Target density among crystals of space group P4/mmm

Which of 12 crystals of space group P4/mmm has a density of 5.9 g/cm³, within 0.4 g/cm³? The density is calculated with r2SCAN in the unnamed plane-wave code, one candidate at a time.

Each candidate's mean atomic mass is known beforehand and given below.

| candidate | mean atomic mass (u) |
|---|---|
| ZnCd3Pb2Se6 | 108 |
| BaZr2PbO6 | 62 |
| KLaHf2O6 | 63 |
| V3Mo | 62 |
| La2NiSiSe6 | 84 |
| RuW | 142 |
| In4CuPd | 105 |
| Ba2NaTa3O10 | 63 |
| NbAu3 | 171 |
| RbKBr2 | 71 |
| SrTi2PbO6 | 49 |
| InAg2Au | 132 |

Earlier results for crystals of space group P4/mmm show that those with a higher mean atomic mass mostly have a higher density. This guides the choice. The first run, for ZnCd3Pb2Se6, gives 7.2 g/cm³. Above the target, so a lower mean atomic mass is needed: In4CuPd, at 105 u, gives 8.2 g/cm³. In4CuPd moves away from the target, so mean atomic mass is not the only factor. Continuing. To come down, the search turns to a lower mean atomic mass: La2NiSiSe6 (mean atomic mass 84 u) yields 6.1 g/cm³. La2NiSiSe6 meets the target with 6.1 g/cm³, after three runs.